Finding the biaxial strain in the (100) plane that gives GaAsP2Se6 (P2_1) a chosen strain normal to the plane

For GaAsP2Se6 (P2_1), which biaxial strain in the (100) plane gives a strain normal to the plane of -0.351 %? Within 0.080 % is close enough. Calculations with PBEsol in VASP 6.6.1 will tell. Only a fixed set of settings is allowed: -2, -1, +1 and +2 %.

A first calculation at +2 % gives -0.702 %. The current value is too low. It is known that a crystal that is stretched in a plane usually gets thinner across it. This points towards +1 %, which gives -0.369 %. That is close enough to -0.351 %. The search stops after two runs.